Among 8 single layers, one is sought whose ionisation energy equals 1.346 eV within 0.100 eV. The candidates are calculated one after the other with r2SCAN+rVV10 in the unnamed code. The geometries used here come from a relaxation carried out beforehand with rVV10.

Earlier calculations provide the band gap for every candidate, as shown below.

\begin{tabular}{lr}
\hline
candidate & band gap (eV) \\
\hline
MnZnCl4 & 3.0 \\
CdNiCl4 & 2.6 \\
GeSnBi4Te8 & 0.9 \\
MnFeH4O4 & 0.2 \\
VCrP2Se8 & 0.3 \\
Sb4Se3S3 & 1.0 \\
Bi4Se3S3 & 1.3 \\
FeCl3 & 1.3 \\
\hline
\end{tabular}

Among single layers, a larger band gap has in earlier results mostly gone with a higher ionisation energy, and the search is guided accordingly. The search begins with FeCl3. Its ionisation energy is calculated to be 7.884 eV. Since the value is too high, a candidate with a smaller band gap is chosen, namely MnFeH4O4 (0.2 eV). The calculation gives 1.414 eV. This crystal therefore satisfies the condition, and the search ends after two runs.